Target density of Ti3Ta2Nb3C4 (P3m1): scan over biaxial strain in the (0001) plane

The question was at which biaxial strain in the (0001) plane the density of Ti3Ta2Nb3C4 (P3m1) would come to 8.48 g/cm³, with a tolerance of 0.02 g/cm³. Calculations with PBEsol in ABINIT were used to answer it. Only the settings 0, +1.2, +2.4 and +3.6 % were accessible to the calculations.

At +2.4 %, the first calculation gave 8.33 g/cm³. Because stretching a crystal usually lowers its density, a value that was too low pointed towards 0 %. The run at 0 % gave 8.63 g/cm³. From the last two runs, a linear estimate placed the target near +1.2 %. We used the closest available setting, +1.2 %, and obtained 8.48 g/cm³. That result was close enough to 8.48 g/cm³, so the search stopped after three runs.